Setting the biaxial strain in the (001) plane to reach a chosen volume per atom in HfSi3O8 (P2)

The aim is to find the biaxial strain in the (001) plane that gives HfSi3O8 (P2) a volume per atom of 9.063 Å³, to within 0.020 Å³. We run calculations with PBE in VASP to find it. The runs are limited to -1.5, -0.75, 0, +0.75 and +1.5 %.

The first result, at 0 %, is 8.928 Å³. The value so far is too low. We know that stretching a crystal usually gives it more volume. So the next run used +1.5 %. It gave 9.113 Å³.

We draw a straight line through the last two results. It meets the target at about +1.09 %. So we run at +0.75 %, the closest available setting, and get 9.020 Å³. Between +0.75 % and +1.5 % there is no other setting. The target of 9.063 Å³ lies between their results, but neither is within the tolerance. The closest is +0.75 %, with 9.020 Å³. A linear estimate gives about +1.10 %.